**Setting the pressure to reach a wanted lattice parameter a for La2YTi3O9 (P-3m1)**

Let us find the pressure at which La2YTi3O9 (P-3m1) reaches a lattice parameter a of 5.555 Å, to within 0.004 Å. We try settings one at a time, calculating each with VASP 6.6.1 at the PBE level. For this exercise, a calculation can be done at 0, 2, 4, 6 and 8 GPa, but not in between or beyond these values.

We start at 4 GPa. The result is 5.529 Å. With the result too low, we use a piece of physics: pressure usually shortens the lattice parameters. That puts the next setting at 0 GPa, and the calculation gives 5.568 Å. A straight line through the last two runs reaches the target at about 1.3 GPa. The nearest available setting is 2 GPa, and it gives 5.548 Å. Neither 0 GPa nor 2 GPa gives a result within the tolerance, although the target of 5.555 Å lies between them and they are neighbouring settings. The nearer one is 2 GPa, at 5.548 Å. If we join the two results with a straight line, the target is reached at about 1.3 GPa.